Goal: find the share of Al replaced by Ga at which LiAlS2 (P-4m2) has a lattice parameter a of 5.5118 Å (±0.0008 Å). All runs used PBE+D3(BJ) in the unnamed plane-wave code. Runs are only available at 0, 33.3, 66.7 and 100 %.

Starting at 0 %: 5.5237 Å. The value from the first run, at the edge of the available settings, is too high. That leaves one direction only, and 33.3 % gives 5.5169 Å.

A straight line through the last two runs reaches the target at about 58 %. The nearest available setting is 66.7 %, which gives 5.5118 Å. That is close enough, so the search stops after three runs.